Looking among crystals that contain tantalum for a given maximum zone-centre phonon frequency without LO shift

Question: which of the 15 crystals that contain tantalum has a maximum zone-centre phonon frequency without LO shift of 393.8 cm⁻¹, within 20.0 cm⁻¹? I calculate the maximum zone-centre phonon frequency without LO shift with PET-OMat-S in UPET 0.3.1, one candidate at a time. Table of volume per atom for the candidates, taken from earlier calculations:

```
candidate    structure  volume per atom (Å³)
Ta2CrMoP4         P3m1                14.704
TiTa2VC4          Pmmm                10.517
TaNb5C6           Amm2                11.727
Hf5TaSi2C4       P-3m1                14.323
TaAl6W           P-6m2                15.848
TaSbO5              Pm                14.127
Zr2TaVSi4         Pmm2                16.696
TaSiGe2          P-4m2                23.350
TiTaVB3           Imm2                11.185
Ta2WC3          I4/mmm                10.977
TaNbMoP3          P3m1                15.515
Ta3Si4Ge2C5         Cm                13.839
TaW3CN3           P3m1                10.563
HfTaAl3C4        P-6m2                11.553
TaNb3C4           R-3m                11.380
```

For crystals that contain tantalum, earlier results suggest that the maximum zone-centre phonon frequency without LO shift is mostly lower where the volume per atom is larger. I pick candidates on that basis.

I begin with Hf5TaSi2C4 and get 645.1 cm⁻¹.

The result is too high. Next is Zr2TaVSi4, with a volume per atom of 16.696 Å³, which is larger. It gives 395.8 cm⁻¹.

This is the crystal I was looking for, and the search ends after two runs.